# A search over strain along [110] under uniaxial stress for a chosen volume per atom of GaAs (zinc blende)

The aim was to find the strain along [110] under uniaxial stress at which the volume per atom of GaAs (zinc blende) reached 22.44 Å³, within 0.02 Å³. This was done with Tersoff calculations in LAMMPS 22 Jul 2025. Runs were possible at -2.4, -1.2, 0, +1.2 and +2.4 % and at no intermediate or further settings.

The first run, at 0 %, gave 22.58 Å³.

The value so far was too high. Since stretching a crystal usually gives it more volume, the next run used -2.4 %, which gave 22.32 Å³.

A linear estimate from the last two runs put the target at about -1.3 %, so the next run was made at the nearest available setting, -1.2 %. It gave 22.45 Å³.

The search was therefore finished, having reached 22.44 Å³ within the tolerance.